**Which of the crystals that contain zinc reaches a wanted formation energy**

Here I try to find, out of 13 crystals that contain zinc, one whose formation energy is −0.531 eV/atom within 0.080 eV/atom. Each candidate is calculated separately with SevenNet-l3i5 in SevenNet.

The mean nearest-neighbour distance of each candidate is known from earlier calculations and is listed below.

```
candidate    structure  mean nearest-neighbour distance (Å)
Zn3CdSe3S          R3m                                 2.45
ZnPd         CsCl type                                 2.66
ZnCu2GeTe4        Ama2                                 2.59
La4MgZnO8         Cmmm                                 2.14
Zn2CdHg3Se6       P3m1                                 2.60
Zn4Si3GeAs8         C2                                 2.40
ZnAlRe2         P4/mmm                                 2.67
ZnO           P4_2/mnm                                 1.97
MgZn3Cd2O6          Cm                                 2.03
ZnCdHg2Te4       I-42m                                 2.76
Mg4Zn3O7          C2/m                                 2.12
SrZn2Sb2         P-3m1                                 2.86
MgHfZn3O6          R3m                                 2.02
```

For crystals that contain zinc, a larger mean nearest-neighbour distance has mostly gone with a higher formation energy in earlier results, and this guided my choice.

The first candidate is Mg4Zn3O7, with a formation energy of −2.105 eV/atom. The result is too low. I move to a larger mean nearest-neighbour distance and try ZnPd (2.66 Å), which gives −0.559 eV/atom. This crystal meets the target of −0.531 eV/atom, which ends the search.